**Selecting from crystals of four elements by effective electron mass**

Among 11 crystals of four elements, which one has an effective electron mass of 1.385 mₑ (within 0.050 mₑ)? We compute candidates singly with vdW-DF-C09 in SIESTA. All structures were relaxed with r2SCAN before these calculations.

We start from the band gap of the candidates, which earlier calculations provide and the following table shows.

| candidate | structure | band gap (eV) |
|---|---|---|
| Y2Sc3InN6 | C2/m | 0.527 |
| SiGe2SnO8 | Imm2 | 1.655 |
| Ba2CaTi3O9 | P-3m1 | 1.769 |
| Ti2SiSnO8 | Pmmm | 1.210 |
| Ba2SrTi3O9 | P-3m1 | 1.767 |
| LiWBiO6 | Imma | 1.327 |
| MgZnCdO3 | Cmc2_1 | 0.967 |
| BaZrAl2O6 | R32 | 3.006 |
| ZrHfPb2O6 | Amm2 | 2.604 |
| ZrTiPb2O6 | R3m | 2.614 |
| BaCaTi2O6 | Amm2 | 2.051 |

Earlier results on crystals of four elements guide the search. In that group, crystals whose band gap is larger mostly have a larger effective electron mass.

The first candidate is SiGe2SnO8, and its effective electron mass comes out as 0.250 mₑ. The value lies below the target, so the next candidate has a larger band gap: BaZrAl2O6 at 3.006 eV, giving 1.437 mₑ. A linear estimate from the last two results suggests a band gap of roughly 2.947 eV. The closest remaining candidate is ZrTiPb2O6 (2.614 eV), which yields 1.230 mₑ. After three runs, the search stops short of the target of 1.385 mₑ. Together, the rule and the results place the band gap between 2.614 eV and 3.006 eV, but no untried candidate lies in that interval. BaZrAl2O6 comes closest, at 1.437 mₑ.